The task is to find the thickness of a film with (110) faces that brings the density of states near the Fermi level of FeSi (CsCl type) to 0.54 states/eV per atom, within 0.03 states/eV per atom. Each run is a WC calculation in GPAW. These calculations use structures that were relaxed with r2SCAN. Runs are available only at 5.8, 9.7, 13.5 and 17.4 Å.

The search starts at 13.5 Å, which gives 0.37 states/eV per atom.

This value is too low. One run does not show which way to go. So a second run is made at 9.7 Å, and it gives 0.52 states/eV per atom.

This meets the target within the tolerance. The search took two runs.